### Adjusting biaxial strain in the (0001) plane to bring Al2O3 (R-3c) to a target minimum direct gap

I search for the biaxial strain in the (0001) plane that gives Al2O3 (R-3c) a minimum direct gap of 7.913 eV (tolerance 0.050 eV), calculating with HSE06@PBE in GPAW. Structure relaxation was done earlier, with PBE. The settings available to me are -2, -1, 0, +1 and +2 %, and no others.

Run 1, at +2 %, gives 7.059 eV. Result of the first run too low, and that run used the extreme setting at its end of the range. So I can only move one way. 0 % gives 7.686 eV. A straight line through the last two runs reaches the target at about -0.7 %. The nearest available setting is -1 %, which gives 7.921 eV. The result matches the target of 7.913 eV closely enough, so I end the search.